This search asks at which biaxial strain in the (10-10) plane the maximum zone-centre phonon frequency without LO shift of Mg3Sb2 (P-3m1) reaches 260.5 cm⁻¹, within 0.4 cm⁻¹. PW91 calculations in SIESTA answer it. The data set contains runs at -3, -2, -1 and 0 % only.

At 0 %, the first calculation yields 241.7 cm⁻¹. The search opens at the extreme setting, and the result falls short of the target. Settings on one side are all that is left, and the next run, at -1 %, yields 249.9 cm⁻¹. A straight line through the last two runs reaches the target at about -2.3 %. The nearest available setting is -2 %, which gives 260.7 cm⁻¹. The target, 260.5 cm⁻¹, is reached within the tolerance, and the search stops.